At which share of Ge replaced by B does Ge (diamond) attain a lattice parameter a of 5.682 Å, within a tolerance of 0.010 Å? Calculations with PBEsol in GPAW 26.7.0 are used to answer this. The set of admissible settings is restricted to 0, 3.12, 6.25 and 12.5 %.

An initial calculation at 12.5 % yields 5.455 Å. At the extreme setting used first, the computed value is too low. The remaining settings lie on a single side, and 3.12 % is taken next. It gives 5.625 Å. Since the previous step moved toward the target without reaching it, the setting is advanced to 0 %, where the result is 5.687 Å. The result matches the target within the tolerance, and the workflow stops after three runs. Interpolation between the calculated points places the exact value of 5.682 Å at approximately 0.25 %.

A complete record of the runs described above, in the order of execution, is given below.

```
share replaced (%)  a (Å)
12.5                5.455
3.12                5.625
0                   5.687
```